**Finding the share of Al replaced by Ga that gives Al2AsP (Pmn2_1) a set lattice parameter c**

We calculate the lattice parameter c of Al2AsP (Pmn2_1) with GFN1-xTB in tblite at several values of the share of Al replaced by Ga until it equals 5.599 Å within 0.005 Å. The search is restricted to the settings 0, 25, 50 and 75 %.

Start at 0 %, which gives 5.564 Å. With the extreme setting the value is too low, which leaves settings on one side only. 25 % comes next and gives 5.597 Å. This is within the tolerance of the target, so the search ends.